A band gap of 2.5 eV, to within 0.1 eV, is the aim of a search among 10 crystals that contain indium. Candidates are calculated one at a time with PBEsol in SIESTA 5.4.2. Relaxation of the structures had been carried out beforehand with PBE. For every candidate, the mean atomic mass is already available, as listed below.

```
candidate           mean atomic mass (u)
LuAlGaInO6 (Cm)                    48.25
Cs4NbInBr12 (R-3m)                 94.35
GaInAs2 (C2/m)                     83.60
In4P3N (R3m)                       70.78
Al5In3O12 (P1)                     33.57
Sc4InN5 (I4/mmm)                   36.47
ScGa2InN4 (R3m)                    44.41
Al5InAs3P3 (P1)                    47.28
In2Si2O7 (C2/m)                    36.16
InCoAgSb (Pmn2_1)                 100.85
```

It is known from earlier results for crystals that contain indium that the band gap is mostly smaller when the mean atomic mass is higher. The search is directed accordingly.

The search starts with Cs4NbInBr12, giving 0.5 eV. The value lies below the target. The next candidate, ScGa2InN4, has a lower mean atomic mass (44.41 u) and yields 1.0 eV. This is too low, so a crystal with a lower mean atomic mass is taken next: In2Si2O7, with 36.16 u. It gives 2.5 eV. The crystal sought is thus found after three runs.